Selection by electron affinity among films that contain arsenic

The task is to find which of 11 films that contain arsenic has an electron affinity of 3.74 eV, within 0.05 eV. The electron affinity is calculated for one candidate at a time with HSE06@PBE in GPAW 26.7.0. Prior to these calculations, all structures had been relaxed using r2SCAN. For each candidate, the band gap is available from earlier work and is summarised here.

```json
[
  {"candidate": "Al2GaAs3(11-20)", "crystal structure": "P3m1", "film": "6.0 Å", "band gap (eV)": 1.00},
  {"candidate": "Al2AsP(11-20)", "crystal structure": "R3m", "film": "5.9 Å", "band gap (eV)": 1.05},
  {"candidate": "AlInAs2(100)", "crystal structure": "Pmn2_1", "film": "8.3 Å", "band gap (eV)": 1.87},
  {"candidate": "Tl3AsSe2S(010)", "crystal structure": "Cm", "film": "14.4 Å", "band gap (eV)": 1.61},
  {"candidate": "PbSbAsO6(11-20)", "crystal structure": "P312", "film": "7.8 Å", "band gap (eV)": 4.18},
  {"candidate": "AlGa2As2P(010)", "crystal structure": "Cm", "film": "4.0 Å", "band gap (eV)": 2.54},
  {"candidate": "Ga2InAs3(010)", "crystal structure": "Cmc2_1", "film": "7.1 Å", "band gap (eV)": 1.69},
  {"candidate": "BAs(110)", "crystal structure": "zinc blende", "film": "6.8 Å", "band gap (eV)": 1.26},
  {"candidate": "Ga6SbAs5(10-10)", "crystal structure": "P31m", "film": "12.1 Å", "band gap (eV)": 1.58},
  {"candidate": "In2AsP(11-20)", "crystal structure": "R3m", "film": "4.2 Å", "band gap (eV)": 2.31},
  {"candidate": "AlGa2As3(100)", "crystal structure": "Imm2", "film": "8.0 Å", "band gap (eV)": 1.75}
]
```

The choice is guided by a trend seen in earlier results for films that contain arsenic: where the band gap is larger, the electron affinity is mostly smaller. Starting with BAs(110), the result was 4.39 eV. Too high. Following the rule of thumb, In2AsP(11-20) was chosen next for its larger band gap of 2.31 eV, and it gave 3.31 eV. The straight line through the two latest results met the target at a band gap of about 1.89 eV, and AlInAs2(100), at 1.87 eV, was the nearest candidate left. It gave 3.68 eV. Drawing a straight line through the previous two results pointed to a band gap of about 1.80 eV. Among those left, AlGa2As3(100) (1.75 eV) was closest. Its result was 3.73 eV. This identifies the crystal in question, and no further candidates were examined.